Goal: find the pressure at which the lattice parameter c of Ta3W2C5 (R-3m) reaches 38.39 Å, within 0.01 Å. Calculated with MACE-MPA-0 in MACE. Settings are limited to 0, 2, 4 and 6 GPa. Other values cannot be run.

Started at 0 GPa. Result: 38.54 Å. 2 GPa is next, because pressure usually shortens the lattice parameters and the value so far is too high. It gives 38.47 Å. From a straight line through the last two results: about 4.3 GPa. Nearest setting, 4 GPa, gives 38.40 Å. That is within the tolerance. We stop here.

All runs so far, in the order they were made:

```
pressure (GPa)  c (Å)
0               38.54
2               38.47
4               38.40
```